Locating the pressure that yields a desired electronic permittivity for Si5GeN8 (I-4)

Using Quantum ESPRESSO 7.5 with PBEsol, we search for the pressure that brings the electronic permittivity of Si5GeN8 (I-4) to 4.869 within 0.007. Calculations are available only at 0, 4, 8 and 12 GPa.

We start at 12 GPa and obtain 4.802.
The opening run at the edge of the range produced a value that is too low. With one side excluded, the search continues at 8 GPa, which yields 4.826.
From a straight line through the last two runs, the target lies near 0.8 GPa. Running at the nearest setting, 0 GPa, yields 4.887.
A straight line through the last two runs reaches the target at about 2.4 GPa. The nearest available setting, 4 GPa, gives 4.854.
Neither 0 GPa nor 4 GPa, which are neighbours in the set of available settings, reaches the target of 4.869 within the tolerance, although their results lie on opposite sides of it. 4 GPa gives the closest value, 4.854. A linear estimate places the target at roughly 2.2 GPa.